Finding the pressure that gives Cu6Pt (R-3m) the lattice parameter a we want

Our task is to find the pressure at which Cu6Pt (R-3m) has a lattice parameter a of 2.56 Å, within 0.01 Å. We shall do this by running WC calculations in SIESTA 5.4.2. Each calculation has to use one of the settings listed here: 0, 2.5, 5 and 10 GPa.

At 0 GPa, the first run comes out at 2.60 Å. With the value currently too high, we can use the fact that pressure usually shortens the lattice parameters. This points us to 2.5 GPa, which gives 2.59 Å. A linear estimate from the last two runs points to about 10.0 GPa. The nearest setting we can use is 10 GPa, and it gives 2.56 Å. That is close enough to the target of 2.56 Å, and we can stop.